This exercise finds the biaxial strain in the plane normal to [001] giving KI (rock salt) a pressure of 0.83 GPa, within 0.06 GPa. All runs are PBEsol calculations in the unnamed code. Only the settings -3, -2.5, -2, +1.5, +2 and +3 % are available for runs.

The first run, at +1.5 %, gives -0.28 GPa.

The value so far is too low. Since stretching a crystal lowers the pressure in it, the next run uses -2.5 %. It gives 0.66 GPa.

From the last two runs, a linear estimate gives roughly -3.22 %. The nearest setting is -3 %, with a result of 0.82 GPa.

This falls within the tolerance. The search is complete after three runs.